## Screening crystals of two elements by net spin moment per atom

A net spin moment per atom of 1.445 μB, within 0.100 μB, is wanted from one of 11 crystals of two elements. Calculations with PBE+U in VASP 6.6.1 test the candidates one after another.

Each candidate's mean nearest-neighbour distance, taken from earlier calculations:

| candidate | structure | mean nearest-neighbour distance (Å) |
|---|---|---|
| HoBi | rock salt | 3.1984 |
| CoO | rock salt | 2.1234 |
| HoB2 | P6/mmm | 2.1628 |
| FeF3 | ReO3 type | 1.9444 |
| CoF2 | rutile | 2.0424 |
| FeO | rock salt | 2.1538 |
| NiF2 | rutile | 2.0152 |
| MnF2 | rutile | 2.1345 |
| VO2 | P4_2/mnm | 1.9384 |
| GdS | rock salt | 2.8039 |
| MnO | rock salt | 2.2603 |

Among crystals of two elements, those with a larger mean nearest-neighbour distance mostly have a larger net spin moment per atom, according to earlier results. The search follows this.

We start with NiF2, which gives 0.000 μB. That is too low. So we take a crystal with a larger mean nearest-neighbour distance: MnO, at 2.2603 Å. It gives 2.500 μB. A straight line through the last two results puts the target at a mean nearest-neighbour distance of about 2.1569 Å. The closest remaining candidate is FeO, at 2.1538 Å. It gives 2.002 μB. The last two results, joined by a straight line, point to a mean nearest-neighbour distance of about 2.0347 Å. Nearest among the remaining crystals is CoF2, with 2.0424 Å. Its result is 0.000 μB. With a straight line through the last two results, we expect the target near a mean nearest-neighbour distance of 2.1228 Å. We take CoO (2.1234 Å) and get 1.502 μB. This crystal fits. No further candidate is needed.